Target: a mean nearest-neighbour distance of 1.969 Å for Y2MnFeO6 (P-6m2), within 0.003 Å. Variable: pressure. Method: PET-OMat-S in UPET. The calculations can be done at 0, 4, 8 and 16 GPa and at no other setting.

At 0 GPa, the first run gives 2.023 Å. Because pressure usually brings the atoms closer together and the current value is too high, the next setting to try is 8 GPa. This yields 1.993 Å. Draw a straight line through the last two results. It meets the target at roughly 14.4 GPa. Next run: 16 GPa, giving 1.969 Å. That meets the tolerance, and the search stops after three runs.

For reference, all runs are shown below in order of execution.

| pressure (GPa) | mean nearest-neighbour distance (Å) |
|---|---|
| 0 | 2.023 |
| 8 | 1.993 |
| 16 | 1.969 |